## A target formation energy among crystals that contain hafnium

I wanted one of 12 crystals that contain hafnium with a formation energy of -2.0055 eV/atom, within 0.1000 eV/atom. The candidates were calculated one by one with PW91 in SIESTA 5.4.2. The table below lists the mean nearest-neighbour distance of each candidate, as known from earlier calculations.

| candidate | mean nearest-neighbour distance (Å) |
|---|---|
| ZrHfN2 (P-6m2) | 2.29 |
| BaSrHfTiO6 (F-43m) | 2.18 |
| BaSrHfTiO6 (Cm) | 2.17 |
| ZrHf2CN2 (Imm2) | 2.28 |
| Hf2TaNbV8 (R3m) | 2.67 |
| ZrHfO4 (Pmmn) | 2.08 |
| Zr2HfN3 (I4/mmm) | 2.27 |
| Hf2SnC (P6_3/mmc) | 2.49 |
| SrHf2PbO6 (P4/mmm) | 2.24 |
| KScHfSnO6 (Pm) | 2.09 |
| HfTiCN (P3m1) | 2.21 |
| HfMoCN (P3m1) | 2.21 |

Among crystals that contain hafnium, the earlier data show mean nearest-neighbour distance and formation energy mostly rising together: a larger mean nearest-neighbour distance usually means a higher formation energy. The choice of candidates follows that.

1. I started with ZrHfO4, which gives -3.5322 eV/atom.
2. The value falls short, so the search moves to a larger mean nearest-neighbour distance. ZrHfN2, with 2.29 Å, comes out at -1.9515 eV/atom.

It's within the tolerance, so this is the one. Total: two runs.